The biaxial strain in the (0001) plane is sought at which the density of TiB2 (P6/mmm) comes to 4.452 g/cm³, to within 0.010 g/cm³. Runs use r2SCAN with the unnamed plane-wave code. Calculations are available only at -1, 0, +1 and +2 %.

The first run, at 0 %, gives 4.519 g/cm³. The last result is too high. As stretching a crystal usually lowers its density, the next candidate is +2 %, whose run gives 4.381 g/cm³. The last two results, joined by a straight line, point to about +1.0 %. At +1 %, the nearest setting, the result is 4.449 g/cm³. This satisfies the tolerance. No more settings are tried.

Below is a list of all runs, in the order in which they were made.

\begin{tabular}{lr}
\hline
strain (\%) & density (g/cm³) \\
\hline
0 & 4.519 \\
2 & 4.381 \\
1 & 4.449 \\
\hline
\end{tabular}